**Searching among crystals of space group R32 that contain oxygen for a target longitudinal speed of sound**

For a set of 10 crystals of space group R32 that contain oxygen, the task is to find one with a longitudinal speed of sound of 5.7 km/s, within 0.1 km/s. Candidates are calculated one by one with SevenNet-0 in SevenNet.

The following table gives the known mean atomic mass of each candidate.

| candidate | mean atomic mass (u) |
|---|---|
| ScInO3 | 42 |
| AlIn3O6 | 47 |
| ScAl3O6 | 22 |
| SrY2B2O7 | 33 |
| InFeO3 | 44 |
| ZnSnO3 | 46 |
| YInO3 | 50 |
| LuYO3 | 62 |
| ScGaO3 | 33 |
| YAlO3 | 33 |

Among crystals of space group R32 that contain oxygen, a higher mean atomic mass has mostly come with a lower longitudinal speed of sound in earlier results. The search used this to decide which candidate to try.

1. The first candidate is InFeO3, and its longitudinal speed of sound comes out as 6.3 km/s.
2. This is too high, so a crystal with a higher mean atomic mass is next: YInO3, whose mean atomic mass is 50 u. It gives 6.1 km/s.
3. A straight line through the last two results puts the target at a mean atomic mass of about 62 u. Of the remaining candidates, LuYO3 comes nearest (62 u), and it gives 5.7 km/s.

This crystal is therefore the one the search was looking for.